We want the strain along [11-20] under uniaxial stress at which SnS2 (P6_3mc) has a refractive index at 193 nm of 2.561. A tolerance of 0.008 is allowed. The runs use r2SCAN in VASP 6.6.1. Before these calculations, the structures had been relaxed with HSE06+D3. The setting is limited to a fixed set. It can take -2, -1, 0, +1 and +2 %, and nothing in between.

Starting at 0 % gives 2.589.

The result lies above the target. To see which way to move, we run at -2 %. The value there is 2.686.

The linear estimate from the last two runs is about +0.6 %. We take +1 %, the closest available setting. The result is 2.558.

The result lies within the tolerance, so the search is over.